**A target band gap among crystals that contain hydrogen**

Among 12 crystals that contain hydrogen, we look for one whose band gap is 4.457 eV, to within 0.200 eV. Each candidate is calculated in turn with rev-vdW-DF2, using VASP.

The table below lists the mean nearest-neighbour distance of each candidate, as known from earlier calculations.

| candidate | structure | mean nearest-neighbour distance (Å) |
|---|---|---|
| H2S | P4_2nm | 1.365 |
| MnH4S2Cl2 | C2/m | 1.714 |
| ScHO2 | P6_3/mmc | 1.444 |
| TiH2 | fluorite | 1.908 |
| P3H5O10 | P-1 | 1.253 |
| MgAl2H8 | P-3m1 | 1.642 |
| PbHClO | Pnma | 1.753 |
| TiH2 | rutile | 1.810 |
| H2O | I4_1/amd | 0.995 |
| NaBiHN | R3m | 2.410 |
| H2SO4 | P2_12_12_1 | 1.207 |
| LiFeH4 | Cmmm | 1.640 |

In earlier results for crystals that contain hydrogen, the crystals whose mean nearest-neighbour distance is larger mostly have a band gap that is smaller. This trend guides the choice.

1. The search starts with H2O. Its band gap is 5.351 eV.
2. To bring the value down, we move to a larger mean nearest-neighbour distance and take P3H5O10, at 1.253 Å. The calculation gives 5.406 eV.
3. With P3H5O10 the value moved the wrong way. The mean nearest-neighbour distance guides the search, but it does not decide everything, and we carry on. Since the value is too high, the next candidate is ScHO2, with a larger mean nearest-neighbour distance of 1.444 Å. Its result is 3.667 eV.
4. By a linear estimate the target should lie at a mean nearest-neighbour distance of about 1.357 Å. No remaining candidate is closer than H2S, at 1.365 Å, and its result is 4.390 eV.

The result meets the target of 4.457 eV within the tolerance, and this crystal is the one sought.